This section determines the biaxial strain in the (001) plane at which the volume per atom of Cr6InSi (Pm-3) equals 12.40 Å³ to within 0.03 Å³, using PET-OMat-S calculations in UPET 0.3.1. Only the settings -2, -1, 0, +1 and +2 % are accessible to the calculations.

The initial run is made at +1 % and yields 12.89 Å³. The current value is too high. It is known that stretching a crystal usually gives it more volume. The search therefore moves to −1 %, which yields 12.58 Å³. Linear estimation from the last two results places the target near −2.2 %. The closest setting available is −2 %, where the value is 12.41 Å³. This value meets the target of 12.40 Å³ within the tolerance, and no further run is needed.

All runs discussed in this section are summarised in the table below, in the order of execution.

```
strain (%),volume per atom (Å³)
1,12.89
-1,12.58
-2,12.41
```